This search looks among 12 crystals that contain sodium for one whose effective electron mass is 0.47 mₑ within 0.02 mₑ, calculating candidates one by one with PBEsol in VASP. For each candidate, the band gap has already been calculated, and these values are collected in the following table.

```
candidate             band gap (eV)
NaLaHf2O6 (P4/mmm)             3.54
NaInTeS (I2_12_12_1)           1.56
NaPTeH2O3 (Cm)                 2.85
KNaLi6Pb2O8 (P1)               1.54
K7NaO4 (P-43m)                 1.75
Na4SrSe2I2 (P4/mmm)            2.08
NaBiSe2 (R-3m)                 1.04
RbK3Na4Se4 (P-43m)             1.96
Na8S3O (Pm-3m)                 2.04
NaCaHfNbO6 (F-43m)             2.50
Na4PdPtC4 (P-3m1)              0.46
Na3AsS4 (P-42_1c)              1.40
```

Since earlier results for crystals that contain sodium show a larger band gap mostly accompanying a larger effective electron mass, the search among them relied on this tendency. We begin with KNaLi6Pb2O8, which gives 0.42 mₑ. Since the result lies below the target, we turn to a crystal with a larger band gap, namely K7NaO4 (1.75 eV), which yields 0.39 mₑ. The result for K7NaO4 moved away from the target, against the rule of thumb, so the band gap is not all that counts. The search continues. To raise the result, we choose a crystal with a larger band gap, Na8S3O at 2.04 eV, which gives 0.29 mₑ. Against the rule of thumb, the step to Na8S3O moved the result away from the target. The band gap is therefore not all that matters, and we carry on. To raise the result, we choose a crystal with a larger band gap, NaPTeH2O3 at 2.85 eV, which gives 0.52 mₑ. A straight line through the last two results puts the target at a band gap of about 2.67 eV. Of the remaining candidates, NaCaHfNbO6 comes closest (2.50 eV), and it gives 0.48 mₑ. This is the crystal that was sought, and the search ends here.